We searched 14 crystals of two elements for one with a mean nearest-neighbour distance of 2.28 Å, within 0.03 Å, computing the mean nearest-neighbour distance of each candidate in turn with LDA in VASP. We already had the mean atomic mass of each candidate, listed here.

| candidate | structure | mean atomic mass (u) |
|---|---|---|
| Si7Ge | R3m | 34 |
| Zr2Ni | I4/mcm | 80 |
| CoPb | P6/mmm | 133 |
| Nb2O5 | Cmmm | 38 |
| CoIr | R-3m | 126 |
| LaY | P4/mmm | 114 |
| GeF2 | fluorite | 37 |
| NiCu5 | C2/m | 63 |
| Pt4W | I4/m | 193 |
| In2O | Pn-3m | 82 |
| Si2Sn | I4/mmm | 58 |
| GePb9 | R3m | 194 |
| HgSn2 | fluorite | 146 |
| Be2Si | antifluorite | 15 |

Among crystals of two elements, a higher mean atomic mass has mostly gone with a larger mean nearest-neighbour distance in earlier results, and this guides which candidate to try.

For GeF2, the first candidate, the mean nearest-neighbour distance is 2.33 Å. Too high, so a lower mean atomic mass was needed next. Si7Ge, with a mean atomic mass of 34 u, yields 2.35 Å. With Si7Ge the value moved the wrong way, so the mean atomic mass is not the only factor at work, and we carried on with the remaining candidates. Since the result is too high, we chose Be2Si, whose mean atomic mass is lower at 15 u, and obtained 2.26 Å. This is within the tolerance, so the crystal sought has been found after three runs.